Crystals of space group P6/mmm that contain tin screened for c-axis product of resistivity and mean free path

I used PBEsol in the unnamed code to find which of 8 crystals of space group P6/mmm that contain tin reaches a c-axis product of resistivity and mean free path of 9.74 ×10⁻¹⁶ Ω m². The tolerance was 0.10 ×10⁻¹⁶ Ω m², and each run covered one candidate. Here is the volume per atom of each candidate, taken from earlier calculations.

\begin{tabular}{lr}
\hline
candidate & volume per atom (Å³) \\
\hline
PdSn & 20.125 \\
In2Ni3Sn & 16.729 \\
Ni3CuSn2 & 15.669 \\
CoSn & 16.394 \\
Ni3AuSn2 & 16.366 \\
BaSn5 & 30.885 \\
PtSn & 20.649 \\
Ni3Sn2Sb & 16.867 \\
\hline
\end{tabular}

Earlier results for crystals of space group P6/mmm that contain tin show that those with a larger volume per atom mostly have a larger c-axis product of resistivity and mean free path. I used that to choose among the candidates.

I started with Ni3CuSn2, which gives 8.40 ×10⁻¹⁶ Ω m². That is too low. So the next candidate has a larger volume per atom: PdSn, at 20.125 Å³. It gives 8.59 ×10⁻¹⁶ Ω m². The value is too low. Next came PtSn, with a larger volume per atom of 20.649 Å³. That gives 8.62 ×10⁻¹⁶ Ω m². This falls short. BaSn5 has a larger volume per atom, 30.885 Å³, so I tried it next. It gives 13.95 ×10⁻¹⁶ Ω m². I stopped the search after four runs without a match. We were aiming for 9.74 ×10⁻¹⁶ Ω m². The results and the search rule put the wanted volume per atom between 20.649 Å³ and 30.885 Å³. No candidate left untried has a volume per atom in that window. The closest was PtSn, with 8.62 ×10⁻¹⁶ Ω m².